We have 9 crystals that contain nickel and want one with a mean nearest-neighbour distance of 1.887 Å, within 0.010 Å. The mean nearest-neighbour distance is calculated for one candidate at a time, with PET-OMAD-S using UPET.

The table below gives the known mean atomic mass of each candidate.

| candidate | structure | mean atomic mass (u) |
|---|---|---|
| HfNi2 | cubic Laves | 99 |
| CoNiSi2 | Pmn2_1 | 43 |
| In2Ni3 | R-3m | 81 |
| Zn3Ni3Ge2 | Pmm2 | 65 |
| NiCuSb2 | P-3m1 | 91 |
| MgNiO3 | R-3 | 26 |
| CoNiSi2 | P2_1 | 43 |
| NiCu | R-3m | 61 |
| BeNi | CsCl type | 34 |

The choice is guided by earlier results for crystals that contain nickel. In these, a higher mean atomic mass mostly comes with a larger mean nearest-neighbour distance. We begin with NiCu. Its mean nearest-neighbour distance comes out as 2.468 Å. Too high. MgNiO3, with a lower mean atomic mass of 26 u, comes next. It yields 1.889 Å. This matches the target within the tolerance, so this crystal is the one we were looking for.